Which of 9 crystals of space group P6_3/mmc has a band gap of 2.734 eV, within 0.080 eV? The band gap was calculated for one candidate at a time with G0W0@PBE in VASP. All calculations start from structures relaxed with PBEsol.

The following table gives the previously known mean atomic mass for every candidate.

```
candidate,mean atomic mass (u)
ScN,29
MoN2,41
LiTaTe2,111
LiO,11
MgMoN2,37
KLiS2,28
MgI2,93
LiTaSe2,86
LiTaS2,63
```

For crystals of space group P6_3/mmc, earlier results indicate that the band gap is mostly smaller where the mean atomic mass is higher. The choice of candidates follows this tendency.

The search begins with LiTaTe2, which gives 0.817 eV. As the result falls short of the target, the search moves to a lower mean atomic mass. The next candidate, LiTaS2 (63 u), yields 1.112 eV. To raise the result, a candidate with a lower mean atomic mass is needed. KLiS2, at 28 u, gives 2.695 eV. This is the crystal that was looked for, and the search concludes after three runs.